# Matching a set mean nearest-neighbour distance for GaCuO2 (R-3m) by varying the pressure

The mean nearest-neighbour distance of GaCuO2 (R-3m) is calculated at several values of pressure with PET-OMAD-S in UPET, until it reaches 1.872 Å to within 0.001 Å. Results can only be obtained for 0, 2.5, 5 and 10 GPa.

The search begins at 0 GPa, which gives 1.879 Å. At this stage the result is too high. It is known that pressure usually brings the atoms closer together, so the search moved to 2.5 GPa, which gave 1.872 Å. This lies within the tolerance, so the search ends here.